The aim here is to find the strain along [1-100] under uniaxial stress that gives MgCd2Se3 (P3m1) a band gap of 2.905 eV, within 0.009 eV. All runs use r2SCAN0, in VASP. Before these calculations, the structures were relaxed with PBEsol. Runs are available only at 0, +1.5, +3 and +4.5 %.

The first run, at 0 %, gives 3.014 eV. Too high a result at the end of the range leaves only one direction open. The first run gave such a result. The next run therefore uses +1.5 %. It yields 2.962 eV. A linear estimate from the last two runs puts the target near +3.1 %. The closest available setting is +3 %, which gives 2.902 eV. This lies close enough to the target of 2.905 eV. The search stops after three runs.